Calculations with r2SCAN in the unnamed plane-wave code serve to determine the biaxial strain in the (100) plane at which Li4Co3OF8 (Cm) reaches an in-plane stress of 3.478 GPa, within 0.400 GPa. Calculations can be carried out only at the following settings: -2, -1, +1 and +2 %.

A first run at +1 % yields 1.832 GPa. Physically, more stretching needs more tensile stress. The value so far being too low, the next run uses +2 % and produces 3.557 GPa. This is within the tolerance of the target, and the search ends. Between the runs, interpolation puts the point of exactly 3.478 GPa at about +1.95 %.